### Choosing a crystal with a set substitution energy from a group of point defects in crystals that contain nitrogen

This search looked for a crystal among 11 point defects in crystals that contain nitrogen with a substitution energy of 5.4 eV, within 0.3 eV. The substitution energy was computed one candidate at a time, with PBEsol in VASP.

From earlier calculations, the change in volume per atom of every candidate was already known. These values are listed below.

| candidate | crystal structure | defect | change in volume (%) |
|---|---|---|---|
| HfTi2CN2 | P3m1 | Zr-doped, cell of 24 atoms | 0.359 |
| SiGe4SnN8 | C2/m | Sb-doped, cell of 28 atoms | 3.675 |
| Hf2TaNbN4 | P-6m2 | Sn-doped, cell of 32 atoms | 1.535 |
| Y2ScInN4 | R3m | Al-doped, cell of 32 atoms | −1.914 |
| Sc2GaN3 | Immm | O-doped, cell of 30 atoms | −0.016 |
| Al4PN3 | Pm | O-doped, cell of 32 atoms | 0.586 |
| Y2Sc2AlN5 | R3m | Ca-doped, cell of 30 atoms | −0.084 |
| AlGa3In4N8 | P3m1 | Pb-doped, cell of 48 atoms | 0.902 |
| Al3Ga2InN6 | P3m1 | Pb-doped, cell of 36 atoms | 3.700 |
| AlN | rock salt | Mg-doped, cell of 54 atoms | 0.687 |
| Si4GeSnN8 | Pm | Ga-doped, cell of 28 atoms | 2.271 |

For point defects in crystals that contain nitrogen, earlier results had shown that a larger change in volume per atom mostly went with a higher substitution energy. The next candidate was chosen with this in mind. I started with Ca-doped Y2Sc2AlN5, which gave 2.4 eV. This was too low, so a crystal with a larger change in volume per atom was chosen next: Sn-doped Hf2TaNbN4, whose change in volume per atom was 1.535 %. It gave 5.4 eV. Since this was close enough to 5.4 eV, this crystal was the one looked for and the search ended after two runs.